The question considered here is which of 17 crystals of space group R3m reaches a mean nearest-neighbour distance of 2.2464 Å to within 0.0200 Å. Calculations in UPET with PET-OMat-S address it, candidate by candidate. Each candidate is listed below together with its mean atomic mass, which is already known.

| candidate | mean atomic mass (u) |
|---|---|
| DyLuZn17 | 76.3 |
| Cd5Te4Se | 115.1 |
| YSc2Ga2N5 | 38.8 |
| CrCuAsBr | 67.6 |
| Li3Zr2Ir3B | 87.9 |
| TiAl2Cu | 41.3 |
| ScTaPd2Si2 | 82.5 |
| TaNb2VN4 | 59.2 |
| Ga4In3P7 | 60.0 |
| Ni4AgAuSn2 | 97.1 |
| BaMnO3 | 48.1 |
| GaIn3As2P2 | 78.2 |
| Sn4Te3S5 | 84.8 |
| InB4PN4 | 24.5 |
| TaNbMoC2 | 78.8 |
| Al3In2Sb5 | 91.9 |
| Al4CoAs4Se | 54.6 |

For crystals of space group R3m, previous results suggest that the mean atomic mass and the mean nearest-neighbour distance tend to rise together: those with a higher mean atomic mass mostly have a larger mean nearest-neighbour distance. This serves as a guide in the present search. Starting with TiAl2Cu, the calculated mean nearest-neighbour distance is 2.6877 Å. This value is too high, so a crystal with a lower mean atomic mass is considered next: InB4PN4, whose mean atomic mass is 24.5 u. It gives 1.6820 Å. The straight line defined by the last two results reaches the target at a mean atomic mass of approximately 33.9 u. The next calculation is therefore made for YSc2Ga2N5, whose mean atomic mass of 38.8 u is closest, and gives 2.2336 Å. This crystal is therefore the one that was sought, and the search ends after three runs.